Our question is this: which share of Pb replaced by Sn brings the volume per atom of Pb2TeSe (P4/mmm) to 31.645 Å³, to within 0.100 Å³? To find out, we run calculations with PET-MAD-S 1.6 in UPET 0.3.1. The available settings are 0, 25, 50, 75 and 100 %, and runs can only be done at these values.

Our first run is at 50 %. It gives 31.413 Å³. This value is below the target. With only one run, we cannot yet tell which direction helps, so we try 25 % next and get 31.963 Å³. Between 25 % and 50 % there are no other settings to try, and the target of 31.645 Å³ falls between their results. Neither result is within the tolerance, though. The best we have is 50 %, at 31.413 Å³. A straight-line estimate puts the target at about 39 %.